We want a volume per atom of 16.665 Å³ for WMoS4 (P-6m2), within 0.020 Å³. The setting to change is the pressure. All runs are LDA calculations in SIESTA. Only a fixed set of settings can be used. These are 0, 0.5, 1 and 1.5 GPa.

The first setting is 0 GPa. It gives 16.966 Å³.

From physics we know that pressure lowers the volume per atom. The current value is too high, so we move to 0.5 GPa. The result is 16.799 Å³.

By a straight line through the last two runs, the target lies near 0.90 GPa. The nearest setting is 1 GPa. It yields 16.673 Å³.

The value matches 16.665 Å³ within the tolerance, and no further run is needed.

The runs are summed up in the table that follows. They appear in the order in which they were made.

```
pressure (GPa),volume per atom (Å³)
0,16.966
0.5,16.799
1,16.673
```